### Finding the pressure that gives Li2Co3NiO8 (R3m) its wanted mean nearest-neighbour distance

At which pressure does the mean nearest-neighbour distance of Li2Co3NiO8 (R3m) reach 1.885 Å, within 0.001 Å? Calculations with MACE-MPA-0 in MACE answer this. The available runs use 0, 1.5, 3, 4.5 and 6 GPa, and nothing lies in between.

We start at 0 GPa and obtain 1.889 Å.

So far the value is too high. We know that pressure usually brings the atoms closer together. This points to 3 GPa as the next setting, and it yields 1.881 Å.

A straight line through the last two runs reaches the target at about 1.5 GPa. The nearest available setting is 1.5 GPa, and it gives 1.885 Å.

The result falls within the tolerance, which completes the search.